## Selection from crystals that contain aluminium by minimum direct gap

One candidate at a time, the minimum direct gap of 11 crystals that contain aluminium is calculated with rev-vdW-DF2 in VASP 6.6.1 until one comes to 0.558 eV, within 0.040 eV.

Candidates and their mean nearest-neighbour distance, from prior calculations:

| candidate | structure | mean nearest-neighbour distance (Å) |
|---|---|---|
| AlB7N8 | Amm2 | 1.467 |
| Al2B2AsN3 | Pmm2 | 1.641 |
| TaAlPb2O6 | P4/mmm | 2.094 |
| Al2B3PN4 | Cm | 1.543 |
| AlAs | zinc blende | 2.473 |
| AlSnTe3 | P-31m | 2.801 |
| AlSiS | R-3m | 2.340 |
| Al3GaB2N6 | Cm | 1.649 |
| AlGa2B3N6 | R3 | 1.563 |
| Al2TeSe | P6_3mc | 2.566 |
| AlInAsCl | R3m | 2.607 |

For crystals that contain aluminium, previous results link a larger mean nearest-neighbour distance to a smaller minimum direct gap in most cases, which informs the next choice. The first candidate is Al2B2AsN3, with a calculated minimum direct gap of 1.397 eV. Too high. The next choice is AlAs, whose mean nearest-neighbour distance is larger at 2.473 Å. It yields 1.808 eV. Against expectation, AlAs moved the result away from the target. The mean nearest-neighbour distance is a rough guide only. Since the value is above the target, a candidate with a larger mean nearest-neighbour distance follows: AlSnTe3, at 2.801 Å. Result: 0.567 eV. It matches the target of 0.558 eV. Search complete after three runs.